For GaBP2 (R3m), the share of B replaced by Al is varied until the lattice parameter c is within 0.07 Å of 18.42 Å. All runs use PBE in the unnamed code. Calculations are available only at 0, 33.3, 66.7 and 100 %.

Run 1: 33.3 %, result 18.05 Å.

This is too low. A single run does not show which direction raises the value, so a second run is made at 66.7 %. It gives 18.47 Å. The result matches 18.42 Å within the tolerance. The search ends after two runs.